The question here is at which biaxial strain in the (001) plane the density of RbNb2O5 (Cmmm) reaches 5.93 g/cm³, within 0.01 g/cm³, and we answer it with PET-MAD-S 1.6 calculations in UPET. Only the settings -2.25, -1.5, -0.75 and 0 % are available for runs, so the search is limited to these.

The search begins at 0 %, where the value is 5.69 g/cm³.

Our current value is too low. Physics points the way here: stretching a crystal usually lowers its density. Following that, we moved to -1.5 % and obtained 5.85 g/cm³.

The linear estimate from the last two runs is about -2.25 %. The closest setting we can use is -2.25 %, which yields 5.93 g/cm³.

That is close enough to the target of 5.93 g/cm³, and no further runs are needed.